Using PBEsol in VASP, the formation energy is calculated for one candidate after another, in order to find which of 11 crystals that contain molybdenum reaches -0.546 eV/atom within 0.040 eV/atom. The values of volume per atom from earlier calculations are collected in the following table.

```
candidate   structure  volume per atom (Å³)
In2MoGeS8       I-4m2                 37.33
Ti3MoGe2        P-3m1                 15.01
HfMoCN            P-6                 11.65
TaMoN2         P4/mmm                 10.22
Li2TiMoO4       P-6m2                  8.88
Re2WMo5         P-4m2                 15.36
ReMo3           Pm-3n                 15.31
TiTaMo           Imma                 16.46
ZrMo2N3        Cmc2_1                 10.54
NbW2Mo3          C2/m                 15.78
Al8CuRuMo2       Pmm2                 17.56
```

Since earlier results for crystals that contain molybdenum show that a larger volume per atom mostly accompanies a higher formation energy, this relation serves as a guide in choosing among the candidates.

For Re2WMo5, the first candidate, the calculation gives 0.008 eV/atom. To lower the result, the search moves to a smaller volume per atom: TaMoN2, with 10.22 Å³, gives -0.695 eV/atom. The last two results, joined by a straight line, point to a volume per atom of about 11.31 Å³. The nearest candidate left is HfMoCN (11.65 Å³), which gives -0.731 eV/atom. The result for HfMoCN moved away from the target, contrary to the rule of thumb. The volume per atom is therefore not all that determines the result. The search continues. Since the value is too low, a candidate with a larger volume per atom is chosen, namely Ti3MoGe2 (15.01 Å³). The calculation gives -0.554 eV/atom. The result matches the target of -0.546 eV/atom within the tolerance, so this crystal is the one looked for, found after four runs.